At what pressure does GaAgRe2 (P4/mmm) have a Fermi velocity of 4.419 ×10⁵ m/s, within 0.004 ×10⁵ m/s? BLYP runs in SIESTA 5.4.2 are used to find out. All crystals were relaxed with r2SCAN first. Runs are possible only at 0, 2, 4 and 8 GPa.

Run one: 0 GPa, giving 4.372 ×10⁵ m/s. Already at an end of the range, the first run gave a value that is too low. That leaves settings on one side only. Next is 4 GPa, which gives 4.427 ×10⁵ m/s. Between 0 GPa and 4 GPa the value crosses the target. A run at 2 GPa, which lies between, gives 4.408 ×10⁵ m/s. Between 2 GPa and 4 GPa, two neighbouring settings, the result passes 4.419 ×10⁵ m/s. Neither is close enough. 4 GPa is nearest, with 4.427 ×10⁵ m/s. By a straight line, the target would be reached at about 3.2 GPa.